Candidate search for a specified mean nearest-neighbour distance among crystals that contain iron

Calculations with rev-vdW-DF2 in VASP 6.6.1 were run on one candidate at a time to find which of 15 crystals that contain iron had a mean nearest-neighbour distance of 2.17 Å, within 0.03 Å.

The table below gives the known mean atomic mass of each candidate.

```
candidate  structure  mean atomic mass (u)
FeS           P4/nmm                 43.95
FeNi         WC type                 57.27
FeI3        P6_3/mcm                109.14
Fe2PBr          P3m1                 55.64
FeB         I4_1/amd                 33.33
FePTe3           R-3                 93.92
NbFeSe4         P2/m                 77.44
FeCo3           Pmm2                 58.16
FeCoP2S6          C2                 36.91
AlFeBi2O6       Pmm2                 59.68
FeC5O5          C2/c                 17.81
Fe2AsPSe6         Cm                 69.14
MnFeSe2        P-4m2                 67.18
FeAgH4          Cmmm                 27.96
Fe2SeS          P4mm                 55.68
```

The choice was guided by earlier results for crystals that contain iron: in most of them, a higher mean atomic mass came with a larger mean nearest-neighbour distance.

The search began with Fe2PBr, whose mean nearest-neighbour distance came out as 2.29 Å. The value was too high. The search moved to a lower mean atomic mass with FeS (43.95 u), which gave 2.17 Å. This crystal was within the tolerance of the target, and the search ended after two runs.